The target is a mean nearest-neighbour distance of 2.5338 Å for LiCu3 (I4/mmm), with a tolerance of 0.0020 Å. The biaxial strain in the (110) plane is varied, and each setting is calculated with PBE in VASP 6.6.1. Only the values -1.5, -1, -0.5 and 0 % can be sampled in the calculations.

The first run, at 0 %, gives 2.5722 Å.

The value is too high at this point. We moved to −1 %, since stretching a crystal usually moves its atoms apart. The new value is 2.5467 Å.

The last two runs, joined by a straight line, point to about −1.51 %. At −1.5 %, the nearest available setting, the result is 2.5339 Å.

This result lies close enough to the target of 2.5338 Å. The search stops after three runs.